For Li2NbBiO6 (R3), we seek the biaxial strain in the (0001) plane giving a volume per atom of 11.442 Å³, with a tolerance of 0.010 Å³, from MACE-MPA-0 calculations carried out in MACE. Calculations are available only at -1.5, -1, -0.5 and 0 %.

The first run, at 0 %, gives 11.668 Å³. The value so far is too high. Since stretching a crystal usually gives it more volume, the next run used -0.5 %, which gave 11.591 Å³. A straight line through the last two runs reaches the target at about -1.47 %. The nearest available setting, -1.5 %, gives 11.435 Å³. This result lies within the tolerance, which ends the search after three runs.